The question here is which pressure brings the mean nearest-neighbour distance of ZrPtSe4 (P2/m) to 2.5692 Å, within 0.0004 Å. We answer it with r2SCAN+D3(BJ) calculations in VASP. The choice is limited to the settings that can actually be calculated, namely 0, 0.5, 1, 1.5 and 2 GPa.

We start at 0.5 GPa and get 2.5716 Å.
With the current value too high, we can use a simple physical fact. Pressure usually brings the atoms closer together. Following this, the search moves to 1 GPa and obtains 2.5692 Å.
This meets the target of 2.5692 Å within the tolerance, so no further runs are needed. In all, the search took two runs.